# Which of the crystals that contain lutetium reaches a target effective hole mass

The aim is to find, among 13 crystals that contain lutetium, a crystal with an effective hole mass of 1.5 mₑ within 0.1 mₑ. Candidates are calculated one after another with PBEsol in GPAW. The minimum direct gap of each candidate is known from earlier calculations and is listed below.

```
candidate    structure  minimum direct gap (eV)
Cs2LuAgI6        Fm-3m                      2.2
CsLuS2            R-3m                      2.6
Lu3Y3Ta2O14         C2                      3.6
LuBSe3            R-3c                      1.9
LuScAl2O6        P-6m2                      2.6
La2Lu2N3F3          Pm                      2.0
LuBO3             R-3c                      5.4
LuPO4         I4_1/amd                      6.0
Lu2O3            P-3m1                      3.8
LiLu4ScS8        F-43m                      1.9
RbLuS2            R-3m                      2.9
LuYO3             Pnma                      4.2
CsLuBr2Cl2         R3m                      4.4
```

Among crystals that contain lutetium, a larger minimum direct gap mostly goes with a larger effective hole mass, according to earlier results. The search uses this to choose the next candidate.

For LuScAl2O6, the first candidate, the calculated effective hole mass is 0.9 mₑ. Too low. A larger minimum direct gap should help, so Lu2O3 (3.8 eV) comes next and yields 0.8 mₑ. Contrary to the rule of thumb, Lu2O3 took the value further from the target. The minimum direct gap is clearly not all that counts, and the search continues. Since the value is too low, we turn to CsLuBr2Cl2, with a larger minimum direct gap of 4.4 eV. The result is 1.5 mₑ. That matches the target of 1.5 mₑ, so this is the crystal that was sought.